Search among films with (110) faces for a specified electron affinity

A crystal with an electron affinity of 2.37 eV, within a tolerance of 0.10 eV, is sought among 12 films with (110) faces. Calculations are performed one crystal at a time, with r2SCAN+D4 in the unnamed plane-wave code. The band gap of each candidate is known from earlier calculations and is listed below.

```
candidate      crystal structure                     film  band gap (eV)
AgGaS2(110)                I-42d                    4.1 Å            2.9
MgZnO2(110)               P4/mmm                    8.5 Å            1.9
MgF2(110)                 rutile                    9.8 Å            6.9
ThSiO4(110)             I4_1/amd                   10.1 Å            4.7
ZnTe(110)            zinc blende                   13.1 Å            2.2
MgO(110)               rock salt                    6.0 Å            2.6
CdTe(110)            zinc blende                    7.0 Å            1.9
GaSb(110)            zinc blende                    4.4 Å            1.2
Cs5I2Cl3(110)                  –   14 Å, I at the surface            3.8
ZnCdO2(110)               P4/mmm                    6.8 Å            0.3
Ag2O3(110)                  Fdd2                   16.2 Å            0.3
CsCl(110)                      –  14 Å, Cl at the surface            5.2
```

Earlier results for films with (110) faces show that those with a larger band gap mostly have a smaller electron affinity. This is used to guide the choice of candidates.

Ag2O3(110) was calculated first and yielded 6.07 eV. Since the value was above the target, CsCl(110) was tried next, with a larger band gap of 5.2 eV. The result was 0.48 eV. Joining the last two results by a straight line, the target corresponds to a band gap of approximately 3.5 eV. The calculation for Cs5I2Cl3(110), the nearest remaining candidate at 3.8 eV, gave 1.47 eV. A straight line through the last two results put the target at a band gap of about 2.5 eV. Of the remaining candidates, MgO(110) came nearest (2.6 eV) and gave 2.29 eV. This crystal reproduces 2.37 eV within the tolerance and is therefore the one that was looked for.